Which pressure brings Ti3VSi4 (Pm) to the target lattice parameter a?

Here we search for the pressure at which the lattice parameter a of Ti3VSi4 (Pm) equals 4.793 Å to within 0.008 Å, using PET-OMat-S in UPET 0.3.1. We can only run the calculation at 0, 5, 10, 15 and 20 GPa.

To begin with, we calculate at 0 GPa and get 4.939 Å.

The value so far is too high. Since pressure usually shortens the lattice parameters, the next setting to try is 10 GPa, which gave 4.854 Å.

A linear estimate based on the last two runs gives about 17.2 GPa. The closest available choice is 15 GPa, which yields 4.820 Å.

A straight line through the last two runs reaches the target at about 19.0 GPa. The nearest available setting is 20 GPa, which gives 4.789 Å.

We have our answer: 20 GPa, with a result of 4.789 Å. That took four runs.